The problem is to find the pressure at which the volume per atom of TiSiO4 (P2/c) reaches 9.7 Å³, within 0.1 Å³. Calculations with SevenNet-l3i5 in SevenNet 0.13.0 are used to answer it. The search is restricted to the settings at which runs can be performed, namely 0, 4, 8 and 16 GPa.

We begin at 0 GPa, which yields 10.1 Å³. As the value found so far is too high and pressure lowers the volume per atom, the search continues with 8 GPa. The result at this setting is 9.7 Å³. This lies within the tolerance of the target, and the search ends here after two runs.